Matching of a target density within a set of crystals that contain sulfur

The task is to identify which of 16 crystals that contain sulfur has a density of 2.8 g/cm³ within 0.2 g/cm³. Candidates are calculated one after another with PBE+D3(BJ), using VASP 6.6.1. Known values of the mean atomic mass are collected for every candidate in the table below.

```
candidate      structure  mean atomic mass (u)
TaMo3S8             Pmm2                 60.44
NbPtSe2S2           P3m1                 85.01
LuTaSe2S2             Pm                 96.33
CdHgSeS             P3m1                106.01
ReMoS4             P-6m2                 68.40
In4Sb4Te10SeS         P1                116.67
Pt5Se8S2            C2/m                111.42
Nb3WSe4S4             Cm                 75.56
Pt2Sn2SeS7          P3m1                 77.58
TiW2MoS8            Pmm2                 64.00
GaIn3Te2S2          P3m1                 91.69
AlS               P6_3mc                 29.52
ZrHf2TiS8           P2/m                 62.71
SiS2            P6_3/mmc                 30.74
Nb2Re2Se5S3         P3m1                 87.44
TaWSeS3               Pm                 89.99
```

Among crystals that contain sulfur, earlier results indicate that the density is mostly higher where the mean atomic mass is higher. This trend was used in selecting candidates.

The search is started with Pt2Sn2SeS7, which gives 6.3 g/cm³.

With the result above the target, SiS2 is selected next for its lower mean atomic mass of 30.74 u. This yields 2.9 g/cm³.

This is within the tolerance of the target, 2.8 g/cm³, and this crystal is therefore identified as the one sought. The search ended after two runs.